### Finding the biaxial strain in the (100) plane that gives YScInN3 (I4mm) the wanted band gap

This search looks for the biaxial strain in the (100) plane at which the band gap of YScInN3 (I4mm) hits 0.495 eV to within 0.010 eV, using PBE as implemented in Quantum ESPRESSO. Runs are possible only at -3, -2, -1 and 0 %.

We start at 0 % and get 0.689 eV.

Because the first run already used an extreme setting and its value was too high, the search can only move in one direction. We tried -1 % next, which gives 0.629 eV.

From the last two runs, a straight line predicts the target at roughly -3.2 %. The nearest setting on offer is -3 %. It yields 0.493 eV.

That is close enough to 0.495 eV to count, so the search ends after three runs.